The objective is to find, among 12 crystals of four elements, a crystal whose net spin moment per atom is 1.26 μB within 0.06 μB. Each candidate is calculated separately with r2SCAN in VASP 6.6.1. The crystal structures used here had previously been relaxed with PBE. Earlier calculations provide the density of states near the Fermi level for each candidate. These values are given in the following table.

\begin{tabular}{lrr}
\hline
candidate & structure & DOS within 0.2 eV of the Fermi level (states/eV per atom) \\
\hline
TiAlCoNi & P4mm & 0.5 \\
AlInCoCu & P4mm & 0.3 \\
ZrTiNbO6 & P3m1 & 0.5 \\
Fe2CoNi3Pd2 & Pmm2 & 0.5 \\
Mn3Al3IrSn & P-6m2 & 0.7 \\
MnCoNiPd & Pmmm & 0.5 \\
ScMn5Sn2C2 & I4/mmm & 0.5 \\
Co3Pd3Si2Ge & P-6 & 0.4 \\
Cd3CoAgPt3 & P4mm & 0.4 \\
Fe3Mo3GeSn & Pm & 0.6 \\
Cd2FeAgTe4 & Cm & 0.3 \\
Mn6PdRuN2 & P4/mmm & 0.8 \\
\hline
\end{tabular}

Earlier results for crystals of four elements show that those with a higher density of states near the Fermi level mostly have a larger net spin moment per atom. This guides the choice of the next candidate.

The first candidate is Cd2FeAgTe4, whose net spin moment per atom comes out as 0.55 μB. With the result too low, a candidate with a higher density of states near the Fermi level is selected, namely TiAlCoNi at 0.5 states/eV per atom. It yields 0.32 μB. The result for TiAlCoNi moved away from the target, contrary to the rule of thumb. This indicates that the density of states near the Fermi level is not the sole factor. The search continues. Since the result falls short of the target, the next candidate should have a higher density of states near the Fermi level. This is Mn3Al3IrSn (0.7 states/eV per atom), which gives 1.24 μB. This is the crystal that was sought, and the search ends.